### Going through crystals of three elements for one with the wanted Debye temperature

Looking for a Debye temperature of 197.40 K within 10.00 K among 11 crystals of three elements, calculating one candidate at a time with MACE-MPA-0 in MACE 0.3.16.

For a start, here is the mean nearest-neighbour distance of each candidate from earlier calculations.

| candidate | structure | mean nearest-neighbour distance (Å) |
|---|---|---|
| GaFe3N | Pm-3m | 2.035 |
| Fe5CuPt2 | Cmmm | 2.623 |
| Co5IrW2 | Amm2 | 2.520 |
| WPO5 | P4/nmm | 1.633 |
| TiTaC | P-3m1 | 2.155 |
| AlAg6Sn | Pmm2 | 2.894 |
| Al4InSb5 | R3m | 2.698 |
| Ga12Co3Ir | Amm2 | 2.369 |
| Nb6SiAs | Pm-3 | 2.616 |
| Na2AgI3 | P-3m1 | 3.176 |
| Al2TeC | I-42d | 2.182 |

Earlier work on crystals of three elements suggests a rule of thumb: where the mean nearest-neighbour distance is larger, the Debye temperature is mostly lower. We follow it here.

Starting with Nb6SiAs: 432.31 K.

The last result is above the target, so the search moves to a larger mean nearest-neighbour distance. Na2AgI3, with 3.176 Å, gives 135.58 K.

A straight line through the last two results puts the target at a mean nearest-neighbour distance of about 3.059 Å. Of those left, AlAg6Sn (2.894 Å) is closest, and it gives 192.77 K.

This is the crystal we were looking for, found after three runs.